# Search among crystals that contain germanium for a target band gap

Candidates: 16 crystals that contain germanium. Target: a band gap of 2.3 eV, within 0.2 eV. Method GLLB-SC, code GPAW, one candidate per run. The crystal structures had been relaxed beforehand with PBE. The following table gives the known mean atomic mass of every candidate.

\begin{tabular}{lrr}
\hline
candidate & structure & mean atomic mass (u) \\
\hline
Ge3Sn3N8 & R3 & 49.0 \\
ZrTi2GeO8 & P2 & 32.3 \\
GeSn2Te2Se & P2\_1/m & 107.4 \\
SiGeSn2N4 & Pma2 & 49.3 \\
Si3Ge2SnN8 & Pm & 32.9 \\
Ru2SiGe & P2\_1 & 75.7 \\
Ge2SnN4 & I-42d & 45.7 \\
Si2Ge3Sn & Pmn2\_1 & 65.5 \\
SiGeO4 & P2\_1/c & 27.5 \\
HfGe3F10 & Pmmm & 41.9 \\
SiGe5N8 & Pm & 35.9 \\
LiAgGeS3 & P2\_1 & 47.3 \\
InCuGeS4 & I-4 & 54.2 \\
GeSnS2 & Cm & 63.9 \\
GeSnO3 & Amm2 & 47.9 \\
Ti3GeO8 & C2 & 28.7 \\
\hline
\end{tabular}

Earlier results for crystals that contain germanium show that those with a higher mean atomic mass mostly have a smaller band gap. This guides the choice. First calculated: SiGeSn2N4, at 1.6 eV. The value is below the target, so HfGe3F10 comes next. Its mean atomic mass, 41.9 u, is lower, and its result is 5.1 eV. Linear estimate: mean atomic mass about 47.8 u. Nearest remaining candidate: GeSnO3, at 47.9 u. Result: 2.3 eV. The target value 2.3 eV is met by this crystal, and the search stops.